### Setting the volume per atom of TiCoCu2 (P4mm) through the pressure

The question is at which pressure the volume per atom of TiCoCu2 (P4mm) reaches 11.910 Å³, within 0.020 Å³. It is answered by calculations with PBEsol in VASP. At settings other than 0, 1.5, 3, 4.5 and 6 GPa, no runs could be done.

Starting at 0 GPa, one obtains 12.107 Å³. It is known that pressure lowers the volume per atom. With the current value too high, the search therefore moves to 1.5 GPa, where the result is 12.005 Å³. A linear estimate from the last two results places the target near 2.9 GPa. The run is made at 3 GPa, the closest available setting, and yields 11.908 Å³. The result therefore agrees with the target of 11.910 Å³ within the tolerance, and no further run is needed.